## Adjusting the pressure to obtain a target minimum direct gap for AlInAsP (Pmm2)

To locate the pressure giving a minimum direct gap of 1.00 eV (within 0.01 eV) for AlInAsP (Pmm2), a series of PBE calculations was run in Quantum ESPRESSO. The grid of settings comprised 0, 0.5, 1 and 1.5 GPa only.

The initial setting was 0 GPa, giving 0.87 eV. The starting run was made at the end of the available range, and its value was too low. Only settings on one side were left, and 0.5 GPa was tried next. It gave 0.91 eV. According to a linear estimate based on the last two runs, the target lay at about 1.62 GPa. The next run was therefore made at 1.5 GPa, giving 1.00 eV. The value was within the tolerance, and the search was complete after three runs.